### Screening crystals that contain magnesium for a target minimum direct gap

Our task is to find, among 12 crystals that contain magnesium, a crystal whose minimum direct gap is 4.200 eV, within 0.200 eV. Each candidate is calculated in turn with PBEsol+D3(BJ), using VASP 6.6.1. The crystal structures used here had been relaxed beforehand with r2SCAN. Before any calculation, we already know the mean atomic mass of each candidate, as listed below.

```
candidate      structure  mean atomic mass (u)
MgCdO2              Pmmn                 42.18
MgZnO2            Pmc2_1                 30.42
MgGaInO4             R3m                 38.98
MgAl2O4           spinel                 20.32
CaMgO2              Pmmn                 24.10
MgZn4O5             C2/m                 36.58
MgH2              rutile                  8.77
MgZnO2              Pmmn                 30.42
MgZn7Se2S6          P3m1                 52.02
MgZnO2              C2/m                 30.42
NaMgF3              Pnma                 20.86
Mg2C        antifluorite                 20.21
```

We let earlier results for crystals that contain magnesium guide the choice. In those, a higher mean atomic mass mostly came with a smaller minimum direct gap. First we calculate MgGaInO4 and find 2.204 eV. The result is below the target. We therefore try CaMgO2, with a lower mean atomic mass of 24.10 u, and obtain 4.193 eV. This value is within the tolerance, so this crystal is the one we wanted.